Candidates: 12 crystals that contain antimony. Target: a transverse speed of sound of 2.3 km/s, within 0.1 km/s. Method PET-OMAD-S, code UPET, one candidate per run. From earlier calculations, the mean nearest-neighbour distance values are as follows.

```
candidate,mean nearest-neighbour distance (Å)
Al5Sb3As2 (Imm2),2.53
NaSbN2 (R-3m),2.25
Al2In3SbAs4 (Cm),2.55
CuSbS2 (R-3m),2.57
Cd4AgAu3Sb4 (P-43m),2.84
CaCd2Sb2 (P-3m1),2.93
Ga2In2Sb3P (R3m),2.59
TaNbSbPS2 (Pm),2.48
CuAu3Sb4 (P2/m),2.73
AgSbTe2 (R-3m),2.97
Mg3Sb2As2P2 (Cmm2),2.64
Ga3Sb2P5 (R3m),2.42
```

Earlier results for crystals that contain antimony show that those with a larger mean nearest-neighbour distance mostly have a lower transverse speed of sound. This guides the choice. The first candidate is Cd4AgAu3Sb4, with a calculated transverse speed of sound of 1.1 km/s. This is too low, so the next candidate has a smaller mean nearest-neighbour distance: TaNbSbPS2, with 2.48 Å. It gives 2.7 km/s. A linear estimate from the last two results gives a mean nearest-neighbour distance of about 2.57 Å. The closest remaining candidate is CuSbS2 (2.57 Å), which yields 2.0 km/s. Linear estimate: mean nearest-neighbour distance about 2.53 Å. Nearest remaining candidate: Al5Sb3As2, at 2.53 Å. Result: 2.8 km/s. Since the value is above the target, a candidate with a larger mean nearest-neighbour distance follows: Al2In3SbAs4, at 2.55 Å. Result: 2.3 km/s. This is the crystal that was looked for, after five runs.